At which share of Ge replaced by Zr does the lattice parameter a of Si3Ge3N8 (Pm) reach 8.5263 Å, within 0.0300 Å? Calculations with PBEsol in GPAW answer this. Sampling is restricted to 0, 33.3, 66.7 and 100 %, with nothing in between.

First run: 33.3 %, giving 8.1241 Å.

One point cannot show which way raises the value, so a second run is made at 66.7 %: 8.5341 Å. This falls within the tolerance, so the search for 8.5263 Å ends with two runs.